At which biaxial strain in the (10-10) plane does Ga2CS (P3m1) reach a mean nearest-neighbour distance of 2.0829 Å, within 0.0009 Å? I worked this out with PET-MAD-S 1.6 calculations in UPET 0.3.1. For the setting itself, the options are limited to 0, +1.2, +2.4 and +3.6 %.

The first run, at 0 %, gave 2.0658 Å. With the current value too low, and given that stretching a crystal usually moves its atoms apart, the sensible next step was +1.2 %. It produced 2.0723 Å.

A linear estimate from the last two runs gives about +3.2 %. Running at +3.6 %, the nearest setting available, gave 2.0830 Å. This lands close enough to the target of 2.0829 Å, and the search ended after three runs.